### Setting the mean nearest-neighbour distance of CaS (rock salt) by varying the biaxial strain in the (001) plane

For CaS (rock salt), the biaxial strain in the (001) plane giving a mean nearest-neighbour distance of 2.813 Å (within 0.001 Å) is determined by a series of PBE+D3(BJ) runs in GPAW. Calculations are available for 0, +0.8, +1.6 and +2.4 % only.

At 0 %, the first run yields 2.820 Å.

Since the value at the extreme setting was already too high, the search is limited to the settings on one side. +1.6 % is tried next and gives 2.807 Å.

Linear estimation from the last two results gives about +0.86 %. At +0.8 %, the nearest setting available, 2.813 Å is obtained.

The target is thus met within the tolerance after three runs.